# Looking through crystals of space group R-3m for the right volume per atom

Among 12 crystals of space group R-3m, I'm looking for one whose volume per atom comes to 26.9 Å³, within 0.6 Å³. Method: PBE in SIESTA, one candidate per run.

Here is the known mean atomic mass for every candidate:

```
candidate,mean atomic mass (u)
CsLaS2,84.0
InP,72.9
SrGaAg2,93.3
GaInAs2,83.6
Li3Ga2,32.1
Zr3Hf2O10,52.7
Ta3Nb2C5,78.9
CuAg3I4,111.8
MgZrH6,15.2
AgAu,152.4
AlCu,45.3
SrCd3O4,61.1
```

The choice leans on earlier results for crystals of space group R-3m, where a higher mean atomic mass has mostly meant a larger volume per atom. Candidate 1 is SrGaAg2, with a volume per atom of 25.1 Å³. Too low. Going to a higher mean atomic mass, I picked CuAg3I4 (111.8 u), which gives 27.3 Å³. This crystal fits the target of 26.9 Å³. The search ends here.